# Which of the crystals that contain platinum has the density of states near the Fermi level we are after?

In this exercise, we search 12 crystals that contain platinum for one with a density of states near the Fermi level of 0.549 states/eV per atom, to within 0.030 states/eV per atom. Each candidate is calculated separately with revPBE in Quantum ESPRESSO 7.5. The atomic positions and cell shapes were relaxed with PBEsol first.

For every candidate, the mean atomic mass is known in advance. Here are the values:

| candidate | structure | mean atomic mass (u) |
|---|---|---|
| Al2NiCuPt | P3m1 | 74.26 |
| NiPtGe2 | Pmn2_1 | 99.76 |
| Ni2PdPtGe4 | Pm | 88.68 |
| AuPt3 | Cmmm | 195.55 |
| FeNi2Pt | Cmmm | 92.08 |
| Mn2Ni5Pt | Pmmm | 74.80 |
| V3Pt2Re3 | P-6m2 | 137.70 |
| CoPt5Si2Ge | Amm2 | 129.24 |
| Pt3Rh | Cmmm | 172.04 |
| TiPtSi2 | Pmmm | 74.78 |
| Ni3PtSiGe | P3m1 | 78.65 |
| CuPt3 | Cmmm | 162.20 |

For crystals that contain platinum, a higher mean atomic mass mostly goes with a higher density of states near the Fermi level, according to earlier results. This helps us decide which candidate to try.

Our first run is for CuPt3, which gives 0.820 states/eV per atom.

The result is above the target. We therefore pick a crystal with a lower mean atomic mass, V3Pt2Re3 (137.70 u), and get 1.175 states/eV per atom.

The result for V3Pt2Re3 is further off, although the rule of thumb said otherwise. This shows that the mean atomic mass does not tell the whole story. We go on. Since we are above the target, we move to a lower mean atomic mass and try Ni3PtSiGe, with a mean atomic mass of 78.65 u. This gives 0.550 states/eV per atom.

That is close enough to the target of 0.549 states/eV per atom, so the search ends with this crystal after three runs.